The aim is to find, among 11 crystals that contain vanadium, one with a transverse speed of sound of 5.6 km/s, to within 0.1 km/s. The transverse speed of sound is calculated with PBEsol in the unnamed plane-wave code, one candidate at a time.

The candidates are listed below with their mean atomic mass, which is already known.

| candidate | structure | mean atomic mass (u) |
|---|---|---|
| NbV2C | Cmcm | 52 |
| HfNb2VN4 | P-6m2 | 59 |
| ZrV3C4 | Pm-3m | 37 |
| ZrTaV4 | Pmma | 79 |
| LaVMo2 | P2/m | 95 |
| Ta2VCN2 | P3m1 | 75 |
| HfV3Co4 | Im-3m | 71 |
| TiTaVN3 | P-6 | 54 |
| V2Mo2Si7Ge | Cm | 47 |
| VMo7C4 | P3m1 | 64 |
| HfTaVN3 | P-6 | 75 |

The choice is guided by earlier results for crystals that contain vanadium: where the mean atomic mass is higher, the transverse speed of sound is mostly lower.

First comes NbV2C. Its transverse speed of sound is 4.5 km/s. Too low, so the search moves to a lower mean atomic mass and takes ZrV3C4, with 37 u. The result is 5.6 km/s. Close enough to 5.6 km/s, so this crystal is the one looked for.